For LaRu3Si2 (P6/mmm), the density is to be brought to 8.269 g/cm³ within 0.010 g/cm³ by choosing the biaxial strain in the (10-10) plane. Runs use PBEsol in Quantum ESPRESSO. The available settings are -1, 0, +1 and +2 %, and no others.

At 0 %, the first calculation gives 8.449 g/cm³. The value so far is too high. Since stretching a crystal usually lowers its density, the next setting is +1 %, on the side this points to. It gives 8.361 g/cm³. On a linear estimate the target lies at about +2.0 %. The nearest setting that can be used is +2 %. It gives 8.273 g/cm³. This lies close enough to the target of 8.269 g/cm³, and the search stops after three runs.